At which share of Ir replaced by Ni does the volume per atom of Ir (fcc) reach 10.459 Å³, within 0.200 Å³? We answer this with PBEsol calculations in VASP. Only the settings 0, 25, 50 and 100 % are available for runs.

The first run, at 25 %, gives 13.356 Å³. This is too high, and one run does not show which way to move, so the second run goes to 100 %. It gives 10.366 Å³. That is within the tolerance, which ends the search after two runs. Interpolating between the runs puts exactly 10.459 Å³ at about 97.7 %.